The task here is to pick out, from 9 crystals of space group P4/nbm, one with a Young's modulus of 24.4 GPa to within 6.0 GPa. The Young's modulus is calculated one crystal after another, using MACE-MPA-0 in MACE 0.3.16.

For each candidate, the formation energy from earlier calculations is as follows.

| candidate | formation energy (eV/atom) |
|---|---|
| ZrGeO4 | -2.64 |
| LaAl6 | -0.20 |
| CsErS4 | -1.22 |
| HfGeO4 | -2.73 |
| NiBi4 | 0.02 |
| LaSi6 | -0.03 |
| LaIn6 | -0.22 |
| CsErSe4 | -1.18 |
| PtGe4 | -0.09 |

Earlier results for crystals of space group P4/nbm show that those with a higher formation energy mostly have a lower Young's modulus. That guides which candidate to try.

The first run is for PtGe4: 63.1 GPa. That's too high, so next is a crystal with a higher formation energy: NiBi4, at 0.02 eV/atom. It gives 28.1 GPa. So this crystal is the one, and no further candidates need checking.